### Step by step: setting the band gap of WMoS4 (Cm) with the biaxial strain in the (100) plane

At which biaxial strain in the (100) plane does the band gap of WMoS4 (Cm) reach 0.867 eV? We allow a tolerance of 0.006 eV and find the answer with PBE+D3(BJ) calculations in VASP 6.6.1. Only the following settings are open to us for calculations: -3.6, -2.4, -1.2 and 0 %. Any answer must come from one of these.

To start, we run the calculation at -2.4 %. It gives 0.911 eV. The result is higher than we want, but one run cannot tell us the direction to take. We therefore make a second run at -1.2 %, which gives 0.870 eV. Because this is within the tolerance, the search is finished after two runs.